**Search over pressure for a chosen change in volume per atom of ZrHf (WC type)**

We want the pressure at which ZrHf (WC type) has a change in volume per atom of -3.2 %, to within 0.2 %. To find it we run PBEsol in Quantum ESPRESSO 7.5 at several settings. Runs are possible only at 1.5, 3, 4.5 and 6 GPa.

Our first setting is 6 GPa. It gives -5.0 %. With the first run at an end of the range and its value too low, there is just one side left to search. Next in line is 3 GPa, giving -2.7 %.

With the target bracketed by the runs at 3 GPa and 6 GPa, 4.5 GPa is the natural next choice. It gives -3.9 %. We stop here with no setting that works. The results for 3 GPa and 4.5 GPa lie on either side of -3.2 %, and these two settings are next to each other, so there is nothing in between to try. Neither is within the tolerance. The closest is 3 GPa, giving -2.7 %, and a straight line between the two results crosses the target at about 3.6 GPa.